I wanted to find out which of 13 crystals that contain antimony had a band gap of 0.671 eV, within 0.040 eV. The candidates were calculated one at a time with PBEsol+D3 in SIESTA. The table below lists the formation energy of each candidate, taken from earlier calculations.

\begin{tabular}{lrr}
\hline
candidate & structure & formation energy (eV/atom) \\
\hline
AlIn4SbP4 & Cm & -0.21 \\
BiSbSe3 & R3m & -0.35 \\
Cs2AgSbCl6 & Fm-3m & -1.70 \\
Ga4SbAs4P & Cm & -0.13 \\
In6SbAs3N2 & P3m1 & 0.03 \\
AlIn4SbAsP3 & P1 & -0.23 \\
K2AgSbCl6 & Fm-3m & -1.56 \\
Ga2SbAs & P3m1 & -0.18 \\
In2SbAs & P3m1 & -0.12 \\
In4SbAsP2 & P-4m2 & -0.13 \\
AlGa3Sb2P2 & Amm2 & -0.21 \\
Al4Sb3As & I-42m & -0.19 \\
Ga5Sb4N & I-4 & -0.15 \\
\hline
\end{tabular}

For crystals that contain antimony, earlier results had shown that a higher formation energy mostly went with a smaller band gap. The next candidate was chosen with this in mind. First, In2SbAs was calculated, giving a band gap of 0.000 eV. To bring the value up, a candidate with a lower formation energy was needed. The choice was K2AgSbCl6, at -1.56 eV/atom, and its result was 1.033 eV. Because the result was too high, the search turned to a higher formation energy. AlIn4SbAsP3, with a formation energy of -0.23 eV/atom, gave 0.693 eV. This matched the target of 0.671 eV, and the search was stopped.